To find a maximum gap near the Fermi level of 0.33 eV, within 0.03 eV, among 8 bismuth-doped crystals that contain sulfur, I ran PBE calculations in the unnamed code for one candidate after another.

Earlier calculations provide the distance to the site's neighbours for every candidate, as shown in the following table.

```
candidate	crystal structure	defect	mean distance to neighbours (Å)
HfSn3S8	R-3m	Bi-doped, cell of 48 atoms	2.61
TiSeS	–	Bi-doped, sheet, cell of 36 atoms	3.10
WMoSe2S2	–	Bi-doped, sheet, cell of 36 atoms	2.91
MgCd4Te4S	Cm	Bi-doped, cell of 50 atoms	2.87
Rb2MnS2	Ibam	Bi-doped, cell of 30 atoms	2.85
Pb5Se3S2	C2/m	Bi-doped, cell of 30 atoms	2.95
Mg4ZnHgSe2S4	Cm	Bi-doped, cell of 24 atoms	2.78
La4MgS6O	P6_3mc	Bi-doped, cell of 48 atoms	2.89
```

Among bismuth-doped crystals that contain sulfur, a larger distance to the site's neighbours has generally gone together with a larger maximum gap near the Fermi level in earlier results. The selection here is guided accordingly.

Starting with Bi-doped Rb2MnS2, the result is 0.47 eV. That is too high, so the next candidate should have a smaller distance to the site's neighbours: Bi-doped Mg4ZnHgSe2S4, at 2.78 Å. It gave 0.39 eV. Since the result is above the target, I chose a crystal with a smaller distance to the site's neighbours, namely Bi-doped HfSn3S8 (2.61 Å), which gave 0.31 eV. This is the crystal in question, and the search ends after three runs.